The lattice parameter c of HgSe (P3_221) is to be brought to 9.747 Å, within 0.005 Å, by varying the pressure. Each run is a rev-vdW-DF2 calculation in VASP. Only the settings 0, 0.5, 1 and 2 GPa are available for runs.

A first run at 0 GPa yields 9.835 Å. 0.5 GPa is chosen next, because the value is too high and pressure usually shortens the lattice parameters. It gives 9.809 Å. A straight line through the last two runs reaches the target at about 1.69 GPa. The nearest available setting is 2 GPa, which gives 9.745 Å. This lies within the tolerance of the target, so no further run is needed. Total: three runs.